The aim is to find which of 12 crystals that contain fluorine has a minimum direct gap of 3.030 eV within 0.300 eV. Calculations with PBE0@PBE in GPAW treat the candidates one after the other. A preceding relaxation with PBE provides the crystal structures used here. All candidates come with a known mean atomic mass, given in the following table.

| candidate | structure | mean atomic mass (u) |
|---|---|---|
| Y4N3F3 | P2/m | 45.5 |
| CaF2 | Pnma | 26.0 |
| Ag2SiF6 | Fm-3m | 39.8 |
| Y4P3F3 | P2/m | 50.6 |
| BaF2 | fluorite | 58.4 |
| CdF2 | fluorite | 50.1 |
| CaLiInF6 | P-31c | 30.6 |
| CaCdF4 | P4/mmm | 38.1 |
| Cs2SiF6 | Fm-3m | 45.3 |
| AgPbOF | P4/nmm | 87.5 |
| MgF2 | Pa-3 | 20.8 |
| NaInF4 | R-3m | 35.6 |

The choice of candidates follows a trend seen in earlier results for crystals that contain fluorine. In these, a higher mean atomic mass usually comes with a smaller minimum direct gap.

1. Our first calculation, for Ag2SiF6, gives 5.667 eV.
2. Since the result is too high, the next candidate has a higher mean atomic mass. BaF2 (58.4 u) gives 9.524 eV.
3. Contrary to the rule of thumb, BaF2 takes the value further from the target. The mean atomic mass evidently does not decide the outcome alone, and the search goes on. To bring the value down, we move to AgPbOF, which has a higher mean atomic mass (87.5 u). Its result is 2.818 eV.

The crystal thus meets the target of 3.030 eV, and no further candidate is needed.